# A screen of crystals of space group Amm2 by transverse speed of sound

Using r2SCAN in GPAW, we calculate the transverse speed of sound of 8 crystals of space group Amm2 one by one until one reaches 1.716 km/s, within 0.060 km/s. The table below lists the mean nearest-neighbour distance of each candidate, taken from earlier calculations.

| candidate | mean nearest-neighbour distance (Å) |
|---|---|
| Mg3ZnTeSe2S | 2.5304 |
| Al2Ga2AsP3 | 2.3844 |
| Si3Ge5 | 2.4066 |
| AlB3Sb4 | 2.3322 |
| ZnCd3Te3S | 2.6430 |
| Ga2In2AsP3 | 2.4440 |
| SiGe7 | 2.4328 |
| AlB3As4 | 2.1321 |

To choose among the candidates, we use what earlier results for crystals of space group Amm2 show: a larger mean nearest-neighbour distance mostly comes with a lower transverse speed of sound.

For Mg3ZnTeSe2S, the first candidate, the calculated transverse speed of sound is 2.296 km/s.

Because this is too high, we try ZnCd3Te3S, which has a larger mean nearest-neighbour distance (2.6430 Å), and obtain 1.714 km/s.

That is within the tolerance of the target, and this crystal is the one we wanted.